### Selecting from crystals of space group P4/mmm that contain palladium by maximum atomic spin moment

This search looks for a crystal with a maximum atomic spin moment of 2.903 μB, within 0.040 μB, among 8 crystals of space group P4/mmm that contain palladium. The maximum atomic spin moment is calculated with AM05 in VASP, one candidate at a time.

Each candidate has a volume per atom from earlier calculations. These values are collected in the following table.

```
candidate	volume per atom (Å³)
MnFeNi5Pd	11.29
MnPd	14.39
FeNi5PdRe	11.52
FeCoNi5Pd	11.07
CoPd	12.62
FePd	13.13
MnFe2PdPt2	13.56
Mn2Pd5Pt	14.24
```

Among crystals of space group P4/mmm that contain palladium, a larger volume per atom mostly goes with a larger maximum atomic spin moment. The search uses this to choose the next candidate. Candidate one is FeNi5PdRe. It yields 3.011 μB. This result is too high. The next candidate therefore has a smaller volume per atom. It is MnFeNi5Pd, with a volume per atom of 11.29 Å³. Its result is 3.225 μB. The result for MnFeNi5Pd does not follow the rule of thumb. It lies further from the target. Other factors besides the volume per atom matter. Since the value is too high, the next crystal needs a smaller volume per atom. FeCoNi5Pd has a volume per atom of 11.07 Å³. Its calculated value is 2.925 μB. Its result matches the target of 2.903 μB within the tolerance. This crystal is the one sought.